We used UPET 0.3.1 with PET-OMat-S to work out which pressure gave Li2BiSbS4 (Pmma) a density of 4.762 g/cm³, allowing 0.008 g/cm³ either way. Only the settings 0, 0.5, 1 and 1.5 GPa are admissible for the calculations.

The first run, at 0 GPa, gave 4.518 g/cm³. Since pressure raises the density, and our value was too low, we went to 1 GPa next. It came out at 4.736 g/cm³. That step went the right way but not far enough, so we went further, to 1.5 GPa. It gave 4.776 g/cm³. We had bracketed 4.762 g/cm³ between the neighbouring settings 1 GPa and 1.5 GPa, but both results missed it by more than the tolerance. 1.5 GPa was the closer, with 4.776 g/cm³. If we drew a straight line between the two, it met the target at around 1.32 GPa.